We seek, among 8 crystals that contain selenium, one with a Fermi velocity of 2.98 ×10⁵ m/s (tolerance 0.20 ×10⁵ m/s). Candidates are calculated one by one with PW91 in SIESTA.

The candidates and their volumes per atom, as found in earlier calculations, are given in the table.

```
candidate,structure,volume per atom (Å³)
CdSe,rock salt,23.617
Hg2SeS,R-3m,23.183
AuBiTeSe,R3m,27.023
In2SeN,R-3m,19.141
TaInSe2,P-6m2,24.965
InTlSeS,P4/mmm,26.070
CoPtSeO,R3m,14.319
TiSe,WC type,17.686
```

In earlier results for crystals that contain selenium, the volume per atom and Fermi velocity mostly rise together, a larger volume per atom going with a higher Fermi velocity. This shapes the choice.

The calculation for Hg2SeS, taken first, gives 4.57 ×10⁵ m/s. Too high, so In2SeN is tried next, with its smaller volume per atom of 19.141 Å³. Result: 9.22 ×10⁵ m/s. In2SeN does not follow the rule of thumb: its result lies further from the target. Other factors besides the volume per atom matter, and we continue. Since the value exceeds the target, we choose a smaller volume per atom: CoPtSeO (14.319 Å³), which gives 2.88 ×10⁵ m/s. This is the crystal we were looking for, so the search ends here.